The task is to find, among 11 crystals that contain germanium, a crystal with a mean nearest-neighbour distance of 1.9469 Å, give or take 0.0300 Å. We compute the candidates one by one with LDA in CP2K 2026.2. For all candidates, the mean atomic mass is known in advance:

| candidate | structure | mean atomic mass (u) |
|---|---|---|
| Ge2SnPb5C4 | P3m1 | 112 |
| GaGeSbTe4 | I-4m2 | 111 |
| GeSn5C4 | R3m | 71 |
| GeSn | P3m1 | 96 |
| Al2GeC | P6_3/mmc | 35 |
| GePbC2 | P-4m2 | 76 |
| Si5Ge | I-4m2 | 36 |
| ZrTiNi2Ge2 | P-4m2 | 67 |
| GeSnTe2 | R-3m | 112 |
| CaGeO3 | R-3 | 32 |
| TiSiGe | C2/m | 50 |

Earlier results show a trend for crystals that contain germanium. A higher mean atomic mass usually comes with a larger mean nearest-neighbour distance. We choose candidates with this in mind. We calculate GeSn first and get 2.5590 Å. The value is above the target. We move to a lower mean atomic mass and try Si5Ge (36 u), which gives 2.3413 Å. Since the result is too high, the next candidate has a lower mean atomic mass: CaGeO3, at 32 u, giving 1.9434 Å. This crystal fits, and the search is done after three runs.